From 12 crystals of space group P4_2/mmc, a crystal with a maximum zone-centre phonon frequency without LO shift of 481.74 cm⁻¹, within 20.00 cm⁻¹, is to be found. Candidates are calculated singly with PBEsol in the unnamed code. Earlier calculations give the following values of volume per atom for the candidates.

| candidate | volume per atom (Å³) |
|---|---|
| TaPtMo2 | 15.8 |
| NiO | 9.6 |
| CoO | 9.2 |
| PtSe | 21.3 |
| LiPbN | 16.6 |
| CuS | 17.4 |
| CuSe | 20.4 |
| CuPbAs | 25.8 |
| BaSrHfPbO6 | 14.7 |
| BaSrHfSnO6 | 13.9 |
| KPbAs | 34.5 |
| PtS | 18.3 |

For crystals of space group P4_2/mmc, earlier calculations indicate that the maximum zone-centre phonon frequency without LO shift is mostly lower where the volume per atom is larger. Candidates are selected with this in mind. BaSrHfSnO6 is calculated first, giving 815.29 cm⁻¹. This is too high, so a crystal with a larger volume per atom is taken next: CuPbAs, with 25.8 Å³. It gives 351.46 cm⁻¹. The linear estimate based on the last two results is a volume per atom of 22.5 Å³. PtSe, with 21.3 Å³, is the closest candidate left, and 284.73 cm⁻¹ is obtained. PtSe does not follow the rule of thumb, as its result moved away from the target. The volume per atom thus does not account for everything, and the search is continued. Since the value is too low, BaSrHfPbO6 is calculated next for its smaller volume per atom of 14.7 Å³. The result is 778.56 cm⁻¹. From a straight line through the two latest results, a volume per atom of about 18.7 Å³ is expected. Of the remaining crystals, PtS (18.3 Å³) is nearest, giving 475.89 cm⁻¹. With five runs made in total, this crystal is identified as the one sought.